Exercise: finding a target mean nearest-neighbour distance among crystals that contain silicon

Among 12 crystals that contain silicon, which one has a mean nearest-neighbour distance of 2.567 Å, to within 0.030 Å? Each candidate is calculated in turn with r2SCAN, using VASP.

For every candidate, the mean atomic mass is already known and is given in the following table.

```
candidate       structure  mean atomic mass (u)
HfOsSi              P-62m                 132.3
RuSi            rock salt                  64.6
Ti3MoSi4             Pmmm                  44.0
SiGe2SnO8            Cmmm                  35.0
Si4C                I-4m2                  24.9
Si7Ge9               P3m1                  53.1
SiGe6O8             F-43m                  39.5
ZrSi            rock salt                  59.7
Ni2Pt2SiGe3            Pm                  94.2
PdIr3Si3Ge             Pm                 105.0
VIrSi        half-Heusler                  90.4
Al3Co4SiGe4         I-42m                  52.9
```

For crystals that contain silicon, previous calculations suggest that the mean atomic mass and the mean nearest-neighbour distance tend to rise together. We choose the next candidate on that basis.

The search begins with Ni2Pt2SiGe3, for which the result is 2.379 Å. The result is below the target, so we move to a crystal with a higher mean atomic mass. We choose PdIr3Si3Ge (105.0 u), which gives 2.408 Å. To bring the value up, we pick a crystal with a higher mean atomic mass: HfOsSi, at 132.3 u. This gives 2.567 Å. As this falls within the tolerance, the search ends with this crystal, after three runs in total.